Sought is a crystal among 9 crystals of three elements whose maximum zone-centre phonon frequency without LO shift is 295.6 cm⁻¹ (within 20.0 cm⁻¹). Candidates are calculated one after the other with PBEsol, using VASP 6.6.1.

The volume per atom of each candidate, known from earlier calculations, is listed in the table below.

```
candidate  structure  volume per atom (Å³)
Ni2SiGe       P2_1/m                  12.5
BeCu2S2       I4/mmm                  14.0
CaSeO4        I4_1/a                  12.3
Rb3TeF         Pm-3m                  32.8
BaBrF         P4/nmm                  24.9
CsRbBr2        P-3m1                  43.2
CuAuTe          Cmcm                  21.7
PtSnS4          P2/m                  19.9
ZrSnO3           R3m                  14.5
```

Earlier results for crystals of three elements show that those with a larger volume per atom mostly have a lower maximum zone-centre phonon frequency without LO shift. This was used to guide the choice of candidates. The search is started with CuAuTe. Its maximum zone-centre phonon frequency without LO shift is found to be 254.2 cm⁻¹. The value lies below the target, and a candidate with a smaller volume per atom is taken: ZrSnO3 (14.5 Å³), which gives 584.0 cm⁻¹. The linear estimate from the last two results is a volume per atom of about 20.8 Å³. The remaining candidate nearest to that is PtSnS4, at 19.9 Å³, and it gave 372.2 cm⁻¹. Search outcome: no match. According to the guiding rule and the values computed so far, the wanted crystal should have a volume per atom in the range 19.9 Å³ to 21.7 Å³. No candidate left untested falls within this range. The closest value, 254.2 cm⁻¹, was given by CuAuTe.